The task was to find, by calculation with r2SCAN in VASP, the strain along [110] under uniaxial stress at which WB (I4_1/amd) has a volume per atom of 10.37 Å³ within 0.01 Å³. I should say that runs are possible at -3, -2, -1 and 0 % and at nothing in between.

At -2 %, the first calculation gave 10.26 Å³. Up to now the value is too low. It is known that stretching a crystal usually gives it more volume. Following that, the search moves on to -1 %, where the result is 10.31 Å³. A linear estimate from the last two runs gives about +0.2 %. The next run was therefore at 0 %, the nearest available setting, with a result of 10.37 Å³. That meets the target within the tolerance, so there was no need to go further. In all, the search used three runs.